An effective hole mass of 0.74 mₑ, to within 0.02 mₑ, is sought among 10 single layers. Each candidate in turn is calculated with PBE+D3(BJ) in CP2K 2026.2. The following table lists the band gap of the candidates, drawn from calculations carried out earlier.

```
candidate,band gap (eV)
GaInTeSe,1.3
CaBiS2F,0.7
AlGaIn2Te2Se2,1.2
In4TeSe2S,1.4
BiSb3Te2Se4,0.9
MgAl2S4,2.1
ZnSn7O8,2.7
Sb6Te6Se2S,0.9
Sn2SeS3,1.1
MgI2,3.6
```

For single layers, previous results indicate that the band gap and the effective hole mass tend to rise together, a larger band gap mostly accompanying a larger effective hole mass. The next candidate is chosen with this in mind.

1. The first candidate is BiSb3Te2Se4, with an effective hole mass of 0.68 mₑ.
2. The value is too low. A crystal with a larger band gap is taken next, AlGaIn2Te2Se2 (1.2 eV), and gives 0.24 mₑ.
3. This goes against the rule of thumb: AlGaIn2Te2Se2 lies further from the target, showing that band gap is not the whole story. The search goes on. Since the result falls short of the target, GaInTeSe is chosen next for its larger band gap of 1.3 eV. Its value is 0.22 mₑ.
4. With GaInTeSe the result moves the wrong way, so the band gap is only a rough guide. The search continues from here. Since the result falls short of the target, MgAl2S4 is chosen next for its larger band gap of 2.1 eV. Its value is 0.74 mₑ.

This crystal matches the target within the tolerance and is the one sought.